To find which of 11 crystals of space group R-3m has a density of 16.24 g/cm³ within 0.30 g/cm³, calculations with MACE-MPA-0 in MACE were carried out candidate by candidate.

For all candidates, the mean atomic mass is known in advance, as listed below.

```
candidate    mean atomic mass (u)
Ta2WB6                       67.8
W4C3                        110.2
Zr3NbC2N2                    52.3
Al3Ru                        45.5
YSc4N5                       33.9
Mg3Cu2O5                     28.0
Zr2HfNb2O10                  47.1
NiPd                         82.6
Na2HCl                       20.6
TiNbN2                       42.2
BaSrO2                       64.2
```

For crystals of space group R-3m, earlier results indicate that the density is mostly higher where the mean atomic mass is higher. This was taken into account when the candidates were chosen.

For Ta2WB6, the first candidate, the calculation gave 12.35 g/cm³.

Too low a result led to the choice of a crystal with a higher mean atomic mass, namely NiPd (82.6 u), which yielded 10.24 g/cm³.

Against the rule of thumb, NiPd led away from the target. The mean atomic mass is thus not the sole factor, and further candidates were considered. A crystal with a higher mean atomic mass was needed after this low value, and W4C3, at 110.2 u, was calculated, giving 16.40 g/cm³.

The result matches the target of 16.24 g/cm³, and the search among the crystals was ended.